Target: a volume per atom of 12.36 Å³ within 0.02 Å³ for HfC (rock salt). Variable: strain along [001] under uniaxial stress. Calculations: PBE, the unnamed code. Only the settings -3, -2, -1 and 0 % are available for calculation.

The first run is at 0 % and gives 12.58 Å³. The value so far is too high. Since stretching a crystal usually gives it more volume, the next setting is -1 %, on the side this indicates. It gives 12.50 Å³.

Estimate (straight line, last two runs): -2.8 %. Available setting closest to it: -3 %, with 12.33 Å³. Bracket: -3 % to -1 %. Run inside it, at -2 %: 12.41 Å³. Search ended without a match. Adjacent settings -3 % and -2 % bracket 12.36 Å³, yet neither is within the tolerance. The nearer result is that of -3 %, 12.33 Å³. By linear interpolation, the target would be reached at about -2.6 %.